The question is which of 13 silver-doped crystals has a change in volume per atom within 0.100 % of 1.030 %. Calculations with LDA in VASP are made for one candidate after another.

Earlier calculations give the distance to the site's neighbours of every candidate. These values are collected in the table below.

| candidate | crystal structure | defect | mean distance to neighbours (Å) |
|---|---|---|---|
| MgAl2Ir | Heusler | Ag-doped, cell of 32 atoms | 2.62 |
| BaMg14Ga | Amm2 | Ag-doped, cell of 32 atoms | 3.12 |
| SnPbSe2 | R-3m | Ag-doped, cell of 28 atoms | 2.87 |
| MgSnSeS | R3m | Ag-doped, cell of 28 atoms | 2.75 |
| AlCuPt2 | P4/mmm | Ag-doped, cell of 32 atoms | 2.69 |
| YCu4Pt | F-43m | Ag-doped, cell of 24 atoms | 2.52 |
| Mg2Zn3O5 | Cm | Ag-doped, cell of 30 atoms | 2.17 |
| AlCu | R-3m | Ag-doped, cell of 32 atoms | 2.70 |
| MgS | P6_3mc | Ag-doped, cell of 32 atoms | 2.46 |
| Mg2PtO4 | Imma | Ag-doped, cell of 28 atoms | 2.13 |
| HfTiC2 | R-3m | Ag-doped, cell of 28 atoms | 2.26 |
| LiHg3 | P6_3/mmc | Ag-doped, cell of 24 atoms | 3.02 |
| MgZnO2 | R-3m | Ag-doped, cell of 28 atoms | 2.23 |

Within silver-doped crystals, earlier results show a trend. Those whose distance to the site's neighbours is larger mostly have a change in volume per atom that is smaller. This trend guides which candidate is taken next.

Ag-doped Mg2PtO4 is calculated first. The result is 2.513 %.

Since the result is too high, Ag-doped MgS is chosen next for its larger distance to the site's neighbours of 2.46 Å. It yields 0.018 %.

Line through the last two results: distance to the site's neighbours ≈ 2.33 Å. Nearest candidate left is Ag-doped HfTiC2 at 2.26 Å. It gives 1.062 %.

The target is reached with Ag-doped HfTiC2, which gives 1.062 %, after three runs.